Search over biaxial strain in its plane for a target ionisation energy in HfSe2 (single layer)

At which biaxial strain in its plane does the ionisation energy of HfSe2 (single layer) reach 5.65 eV, within 0.02 eV? Calculations with PBE in SIESTA answer this question. Runs are restricted to 0, +1, +2 and +4 %, and no intermediate settings can be computed.

Starting at +2 %, the calculation yields 5.74 eV. One run leaves the direction open, and the value is too high. The second run, at 0 %, gives 5.56 eV. The last two runs, joined by a straight line, point to about +1.0 %. Taking the nearest setting, +1 %, gives 5.65 eV. The target is reached at +1 %, with 5.65 eV.